At which strain along [0001] under uniaxial stress does the density of Zr4HfC2N3 (R-3m) come to 8.092 g/cm³, to within 0.007 g/cm³? This is answered here by PET-OMat-S calculations using UPET 0.3.1. Runs are limited to the following settings: 0, +1.2, +2.4 and +3.6 %.

At 0 %, a value of 8.136 g/cm³ is obtained.

Because stretching a crystal usually lowers its density, a value that is too high indicates on which side the search should continue. Accordingly, +1.2 % is tried next, and 8.087 g/cm³ is obtained. The tolerance is met, and no further runs are needed. In all, two runs were made.